This search looks for a crystal with an estimated Vickers hardness of 5.1 GPa, within 0.2 GPa, among 10 crystals that contain gallium. Each candidate in turn gets a PET-MAD-S 1.6 calculation in UPET.

From earlier calculations, the mean nearest-neighbour distance of every candidate is already known:

| candidate | mean nearest-neighbour distance (Å) |
|---|---|
| Ga4SbAs3 (P-43m) | 2.495 |
| Ga3Sb2As (Imm2) | 2.530 |
| Ga2In2Sb3P (Fmm2) | 2.555 |
| GaIn2Sb3 (I-4m2) | 2.755 |
| GaInSbAs (Pmm2) | 2.586 |
| GaIn2Sb2P (Cm) | 2.536 |
| Al2Ga2SbAs3 (R3m) | 2.478 |
| Ga3InSb2P2 (R3m) | 2.511 |
| Al2Ga2P3N (Pm) | 2.154 |
| Ga3In2N5 (R3m) | 1.992 |

For crystals that contain gallium, earlier results indicate that the mean nearest-neighbour distance and the estimated Vickers hardness mostly move in opposite directions. The search therefore picks candidates by their mean nearest-neighbour distance.

The first candidate is Ga4SbAs3, with an estimated Vickers hardness of 5.8 GPa.

The result lies above the target. We move to a larger mean nearest-neighbour distance and take Ga2In2Sb3P (2.555 Å), which yields 4.0 GPa.

The last two results suggest, by a linear estimate, a mean nearest-neighbour distance of about 2.518 Å, so the next candidate is Ga3InSb2P2 (2.511 Å). Its result is 5.0 GPa.

That identifies the crystal in question, which ends the search after three runs.